Strain along [100] under uniaxial stress and the mean nearest-neighbour distance of Ge6SnTe6Se (Cm)

Calculations with PET-OMat-S in UPET 0.3.1 were used to find at which strain along [100] under uniaxial stress the mean nearest-neighbour distance of Ge6SnTe6Se (Cm) came to 2.8063 Å, within 0.0006 Å. No runs were possible at settings other than 0, +1.5, +3 and +4.5 %.

The first run, at 0 %, gave 2.8102 Å. Because the first run had already used an extreme setting and its value was too high, the search could only move in one direction. The next run used +1.5 %, which gave 2.8059 Å. The result matched the target of 2.8063 Å within the tolerance, and no further runs were made.